# Locating the pressure that sets the isotopically pure lattice thermal conductivity at 300 K of MoN2 (P6_3/mmc)

The question was at which pressure the isotopically pure lattice thermal conductivity at 300 K of MoN2 (P6_3/mmc) comes to 269.8 W/(m K), within 4.0 W/(m K). We answered it with PET-OMat-S+D3(BJ) calculations in UPET. The calculations are limited to 0, 5, 10, 15 and 20 GPa.

The first run, at 0 GPa, gave 244.3 W/(m K). The search began at an extreme setting. That run gave a value below the target. All remaining candidates therefore lie on one side. The next run, at 10 GPa, gives 292.9 W/(m K). A linear estimate from the last two runs places the target near 5.2 GPa. We used the nearest available setting, 5 GPa, and obtained 271.0 W/(m K). This lies within the tolerance of the target value. No further runs are needed.